A target volume per atom among crystals that contain nickel

A volume per atom of 9.62 Å³, to within 0.30 Å³, is wanted from among 8 crystals that contain nickel. The volume per atom is worked out in VASP with PBE, one crystal at a time. Known in advance for every candidate is its mean atomic mass, given here.

| candidate | structure | mean atomic mass (u) |
|---|---|---|
| NiAs | rock salt | 67 |
| MnNi2O3 | P-3m1 | 37 |
| YIn8Ni4 | I4/mmm | 96 |
| HfNi3Si3Ge | Pm | 64 |
| Ni3RuSi8 | R-3m | 42 |
| Lu4CdNi | F-43m | 145 |
| Mn3Ni2Si | Fd-3m | 52 |
| Mn2Ni3Ag3 | P-4m2 | 76 |

Earlier results for crystals that contain nickel show that those with a higher mean atomic mass mostly have a larger volume per atom. This guides the choice here, though the rule is drawn from crystals that contain nickel only.

The first candidate is Lu4CdNi, with a volume per atom of 23.96 Å³. Above the target, so the search moves to a lower mean atomic mass. MnNi2O3, with 37 u, gives 9.76 Å³. This is the crystal in question, and the search ends.